Search among crystals of space group Pm for a given density of states near the Fermi level

This section searches 10 crystals of space group Pm for one with a density of states near the Fermi level of 0.42 states/eV per atom to within 0.01 states/eV per atom, calculating the density of states near the Fermi level of each candidate in turn with LDA in FLEUR. All structures had been relaxed with PBEsol before these calculations. Each candidate is listed with its mean atomic mass, which is already known.

| candidate | mean atomic mass (u) |
|---|---|
| Ti3PdSi4 | 45.3 |
| Pd3PtSi2Ge2 | 89.5 |
| NiPdSiGe | 66.5 |
| GaInAg7Au | 113.7 |
| FeCoNi2B4 | 34.4 |
| PdPt3Si4 | 100.5 |
| TaNi3Si3Ge | 64.2 |
| TiNi2PtSi4 | 59.1 |
| HfTiW2Si4 | 88.3 |
| NiAg5Sn2 | 104.4 |

Trend for crystals of space group Pm from earlier results: higher mean atomic mass, mostly lower density of states near the Fermi level. The search follows this trend.

Run 1: PdPt3Si4, density of states near the Fermi level 0.23 states/eV per atom. Too low. Moving to a lower mean atomic mass, TaNi3Si3Ge (64.2 u) is calculated next and gives 0.42 states/eV per atom. This crystal satisfies the tolerance for the target value 0.42 states/eV per atom, which ends the search after two runs.